Screening crystals of four elements by Young's modulus

Among 11 crystals of four elements, the aim was to find one whose Young's modulus is 196 GPa, give or take 9 GPa. Each candidate was calculated in turn with MACE-MPA-0, using MACE. The table below gives the volume per atom for each candidate, taken from earlier calculations.

| candidate | volume per atom (Å³) |
|---|---|
| Ba2TaNbO6 (P4/mmm) | 14.23 |
| ZnFe6HgC2 (Fm-3m) | 11.30 |
| GaCuBSe4 (I-4) | 21.04 |
| MnFeNi5Pd (Amm2) | 11.96 |
| MgHf2ZnO6 (R3) | 11.85 |
| MgHg5Se3S3 (Pm) | 28.39 |
| AlGaIn2O6 (R3) | 11.16 |
| Ca3BAsO3 (P6_3/mmc) | 16.84 |
| Zr2Ti2NbN5 (C2/m) | 10.97 |
| InBAsN (R3m) | 15.44 |
| Ca2CuAsO4 (P4/mmm) | 13.23 |

I chose candidates with one trend in mind: in earlier results for crystals of four elements, those with a larger volume per atom tend to have a lower Young's modulus.

Zr2Ti2NbN5 was calculated first and gave a Young's modulus of 300 GPa.

Being above the target, this pointed towards a larger volume per atom, so I took Ca3BAsO3 next, with a volume per atom of 16.84 Å³, and got 97 GPa.

Drawing a straight line through the two latest results gives about 13.98 Å³ for the volume per atom. Ba2TaNbO6, at 14.23 Å³, is the nearest of the remaining crystals, and its result was 194 GPa.

So this is the crystal in question, and the search ended after three runs.